I sought the share of P replaced by As at which the volume per atom of AlP (zinc blende) comes to 21.06 Å³ with a tolerance of 0.08 Å³, running PET-OMat-S calculations in UPET at several settings. The available data are limited to the settings 0, 16.7, 66.7, 83.3 and 100 %.

I started the search at 66.7 %, where the value comes out as 22.60 Å³. The result exceeds the target. To learn which way to proceed, I ran a second calculation at 83.3 %, with the result 23.07 Å³. From the last two runs, a linear estimate puts the target at roughly 12 %. At 16.7 %, the nearest available setting, the result is 21.29 Å³. I continued in the same direction, to 0 %, since the previous step had not gone far enough. The result there is 20.89 Å³. No setting meets the tolerance. The target of 21.06 Å³ lies between the results for 0 % and 16.7 %, two neighbouring settings, but neither comes close enough. The nearer of the two is 0 %, with 20.89 Å³, and a straight line between the two results reaches the target at about 7 %.